### Progress on screening crystals that contain cadmium by density of states near the Fermi level

This search goes through 12 crystals that contain cadmium looking for a density of states near the Fermi level of 0.90 states/eV per atom, within 0.03 states/eV per atom. We run LDA in SIESTA 5.4.2 on one candidate at a time. All geometries come from an earlier relaxation with r2SCAN. Here is the mean atomic mass of each candidate, which we already know:

```
candidate           mean atomic mass (u)
Nb2Cd3Sb4 (P-43m)                 112.23
CdSnTeS (R3m)                      97.69
YCd2PC (P4mm)                      71.34
Nb2Cd3P4 (P-43m)                   71.88
BaCd3O4 (Cmmm)                     67.32
Nb2Cd3As4 (P-43m)                  91.41
CdIr4 (R-3m)                      176.26
Mg2Cd3Ag3 (P-6m2)                  88.68
Cd3Bi2 (Pn-3m)                    151.04
Nb2Cd3Bi4 (P-43m)                 151.00
CdAg2Sn (Pm)                      111.72
ScTaCd2O6 (P4/mmm)                 54.67
```

We lean on earlier results for crystals that contain cadmium, in which a higher mean atomic mass mostly goes together with a higher density of states near the Fermi level.

Starting with Cd3Bi2, we get a density of states near the Fermi level of 0.42 states/eV per atom.

Since we fell short, the next candidate is CdIr4, whose mean atomic mass is higher at 176.26 u. It comes out at 0.92 states/eV per atom.

With that, we have found the crystal we wanted, and no further candidates need checking.